Calculations with rSCAN in VASP are used to find, among 11 crystals that contain potassium, a crystal with a minimum direct gap of 0.967 eV, within 0.200 eV. The candidates are treated one at a time. Structural relaxation had been carried out beforehand with r2SCAN, and the resulting structures were used without further change. The mean atomic mass of each candidate is already known and is listed in the following table.

```json
[
  {"candidate": "KSb2", "structure": "C2/m", "mean atomic mass (u)": 94},
  {"candidate": "KBe2BO3F2", "structure": "R-3c", "mean atomic mass (u)": 17},
  {"candidate": "KAgBr2", "structure": "P-3m1", "mean atomic mass (u)": 77},
  {"candidate": "K2TaSbO6", "structure": "P4/mmm", "mean atomic mass (u)": 48},
  {"candidate": "KPt2S3", "structure": "R-3m", "mean atomic mass (u)": 88},
  {"candidate": "K2CO3", "structure": "P2_1/c", "mean atomic mass (u)": 23},
  {"candidate": "K2CO3", "structure": "C2/c", "mean atomic mass (u)": 23},
  {"candidate": "KNaBr2", "structure": "P-3m1", "mean atomic mass (u)": 55},
  {"candidate": "K2CO3", "structure": "P6_3/mmc", "mean atomic mass (u)": 23},
  {"candidate": "KBe2BO3F2", "structure": "R32", "mean atomic mass (u)": 17},
  {"candidate": "KLaMgH6", "structure": "P3m1", "mean atomic mass (u)": 23}
]
```

As earlier results for crystals that contain potassium show, those with a higher mean atomic mass mostly have a smaller minimum direct gap, and this relationship informs the order in which candidates are examined.

The calculation for KPt2S3, taken first, gives 1.396 eV. To lower the result, a candidate with a higher mean atomic mass is selected, namely KSb2 (94 u). It yields 0.898 eV. As this value is within the tolerance of the target, the search is concluded, and this crystal is the one sought.